Looking for the biaxial strain in the (0001) plane that puts the density of MgSe (wurtzite) at 3.264 g/cm³ to within 0.006 g/cm³, using PBEsol calculations in VASP 6.6.1. The available settings are limited to -2, -1, 0, +1 and +2 %, and the answer must be sought among these.

Starting point 0 %, result 3.280 g/cm³.

The value so far is too high. Since stretching a crystal usually lowers its density, the next run uses +2 %, which gives 3.224 g/cm³.

From a straight line through the two latest results, the target should be near +0.6 %. At +1 %, the closest option, the result is 3.250 g/cm³.

Between 0 % and +1 %, which sit next to each other among the available settings, the result passes through 3.264 g/cm³, but neither run lands within the tolerance. We keep +1 % as the closest, at 3.250 g/cm³. Drawing a straight line between the two gives about +0.5 % for the target.

For the record, every run described so far is listed below in the order it was done.

| strain (%) | density (g/cm³) |
|---|---|
| 0 | 3.280 |
| 2 | 3.224 |
| 1 | 3.250 |